Goal: find which of 12 crystals that contain silver has an effective electron mass of 0.83 mₑ, within 0.02 mₑ. We calculate the effective electron mass one candidate at a time with PBEsol in VASP 6.6.1. Below, the table gives each candidate with its band gap from earlier calculations.

| candidate | band gap (eV) |
|---|---|
| K5AgSe3 (P-62m) | 1.04 |
| NaTa2AgO6 (R3) | 1.90 |
| Cs2AgBiI5Br (I4mm) | 0.68 |
| Cs2AgAsBr6 (Fm-3m) | 0.56 |
| LaTiAgO4 (I4mm) | 1.57 |
| Ag2PbP2O7 (P-1) | 2.07 |
| LaTi2AgO6 (P4/mmm) | 1.83 |
| NaAgBrCl (R3m) | 2.11 |
| ScInAg2O4 (P-3m1) | 0.77 |
| TiAg4Se2S2 (Fmm2) | 1.04 |
| K5AgS3 (P-62m) | 1.14 |
| GaInAg2O4 (P2/c) | 0.38 |

Earlier results for crystals that contain silver show that those with a larger band gap mostly have a larger effective electron mass. This guides the choice of candidates.

We begin the search at Ag2PbP2O7, which yields 1.39 mₑ. That is too high, so we move to a crystal with a smaller band gap: K5AgSe3, at 1.04 eV. It gives 0.26 mₑ. From the last two results, a straight line places the target at a band gap of about 1.56 eV. LaTiAgO4, with 1.57 eV, lies closest and yields 0.82 mₑ. That matches 0.83 mₑ, and the search ends with this crystal after three runs.